**Reaching a target minimum direct gap in BaSrHf2O6 (P4/mmm) by adjusting the biaxial strain in the (110) plane**

Using PBEsol in VASP, we look for the biaxial strain in the (110) plane that brings the minimum direct gap of BaSrHf2O6 (P4/mmm) to 3.770 eV, with a tolerance of 0.010 eV. The available settings are limited to 0, +0.5, +1 and +1.5 %.

Starting at 0 %, the result is 3.836 eV.

The value from the first run, made at one end of the range of settings, is too high. The remaining candidates all lie on one side of it. Taking +0.5 % next, we get 3.773 eV.

The result falls within the tolerance, so the search is finished after two runs.